To find where the maximum zone-centre phonon frequency without LO shift of C (single layer) comes to 1655.83 cm⁻¹, within 10.00 cm⁻¹, we vary the biaxial strain in its plane and calculate each setting with PET-OMat-S in UPET. We can compute the crystal only at -1.6, -0.8, 0, +0.8 and +1.6 %.

The first run, at +1.6 %, gives 1459.80 cm⁻¹. The search starts at an extreme setting, and the value there is too low. That leaves only one direction to go. Setting 0 % comes next and yields 1553.95 cm⁻¹. A straight line through the last two runs reaches the target at about -1.73 %. The nearest available setting is -1.6 %, and it gives 1651.62 cm⁻¹. That is within the tolerance, so the search stops here.